This problem asks for the biaxial strain in the (0001) plane that brings the minimum direct gap of HgO (P3_221) to 1.575 eV, within 0.005 eV. Each run is an r2SCAN+rVV10 calculation in VASP 6.6.1. The structures entering these calculations were taken from an earlier relaxation with PBE+D3(BJ). Only the settings -1.5, -0.75, 0, +0.75 and +1.5 % are available for the runs.

The search begins at 0 %, where the result is 1.529 eV. The value is too low, and with only one run the direction is undetermined. The second run, at +0.75 %, gives 1.575 eV. This result is acceptable within the tolerance, which ends the search.